The aim was to find the biaxial strain in the (001) plane for which Ru2SiGe (Pmn2_1) has an in-plane stress of −3.54 GPa, to a tolerance of 0.30 GPa. Calculations were carried out with MACE-MPA-0 in MACE. Runs are available at -1, -0.5, +0.5 and +1 % and at no other settings.

The first calculation, at −0.5 %, gave −1.65 GPa. It is known that more stretching needs more tensile stress. With the current value too high, the search moved to −1 %, where the result was −3.37 GPa. The result is within the tolerance, and no further runs were needed. In total the search took two runs.